Matching a set Debye temperature within a group of crystals of space group P3m1

There are 14 crystals of space group P3m1 to choose from. We look for one with a Debye temperature of 250.9 K, within 20.0 K. The Debye temperature is calculated with PET-OMat-S in UPET, one candidate at a time.

We start from known values. The table shows the mean nearest-neighbour distance of each candidate, taken from earlier calculations.

| candidate | mean nearest-neighbour distance (Å) |
|---|---|
| Ta2Nb2CN3 | 2.21 |
| Mg2Cu4Te3S3 | 2.36 |
| CoNiPt | 2.52 |
| TaCr2CN2 | 2.08 |
| HfMoN2 | 2.23 |
| Mg3TeSeS | 2.57 |
| MnRhBiAs | 2.60 |
| CuHgSeS | 2.42 |
| Mg2HgTe2S | 2.66 |
| CoCuPt | 2.56 |
| Si5Sn | 2.40 |
| TaVN | 2.07 |
| Si5Pb | 2.41 |
| VCrMo4N6 | 2.13 |

We know something about crystals of space group P3m1 from earlier results. When their mean nearest-neighbour distance rises, their Debye temperature mostly falls. So a candidate with a larger mean nearest-neighbour distance likely has a lower Debye temperature. We begin with Ta2Nb2CN3, which gives 620.8 K. The last result is too high. We therefore try Mg3TeSeS, whose mean nearest-neighbour distance of 2.57 Å is larger. This gives 240.9 K. This crystal meets the tolerance. The search ends after two runs.